Finding the biaxial strain in the (010) plane at which TiMo3Se4S4 (Pmm2) reaches a given volume per atom

Using rev-vdW-DF2 in VASP, we search for the biaxial strain in the (010) plane at which the volume per atom of TiMo3Se4S4 (Pmm2) lies within 0.05 Å³ of 19.90 Å³. Runs are available only at 0, +1, +2 and +3 %, and no intermediate settings may be used.

Our first run is made at 0 %, and it gives 19.33 Å³. At this stage the value is too low. It is known that stretching a crystal usually gives it more volume, and so the setting +1 % should bring the value closer to the target. The run gives 19.63 Å³. Drawing a straight line through the last two results, we expect the target near +1.9 %. We therefore run at +2 %, the closest setting available, and obtain 19.93 Å³. Since this is close enough to the target of 19.90 Å³, no further runs are needed.